**Finding a crystal with a required shear modulus among crystals that contain oxygen**

We wish to identify which of 12 crystals that contain oxygen comes within 4 GPa of a shear modulus of 136 GPa. Each candidate is calculated separately in UPET 0.3.1 with PET-MAD-S 1.6.

For each candidate, the volume per atom is known from earlier calculations and is shown below.

```
candidate         structure  volume per atom (Å³)
CuScO2             P6_3/mmc                 12.70
SnSiO4                 Cmmm                  9.88
BaSnO3     cubic perovskite                 14.09
VInPb2O6             P4/mmm                 13.03
RuWO4               P-42_1m                 10.89
WPbO4              I4_1/amd                 17.31
Ti2N2O               I4/mmm                 14.15
Cu2PdO4              I4_1/a                 10.30
Ra2SrP2O8              R-3m                 15.21
ScVPb2O6               Amm2                 13.65
WGe4PbO8               P2/m                 16.01
Li2WSiO6               P4/m                  9.45
```

It helps to know a trend seen in earlier results for crystals that contain oxygen: a larger volume per atom usually comes with a lower shear modulus. We rely on this trend when picking candidates. Our starting candidate is RuWO4, whose shear modulus is found to be 98 GPa. Because this is too low, the next run is for Li2WSiO6, a crystal with a smaller volume per atom (9.45 Å³). It yields 133 GPa. This crystal meets the target within the tolerance, which concludes the search.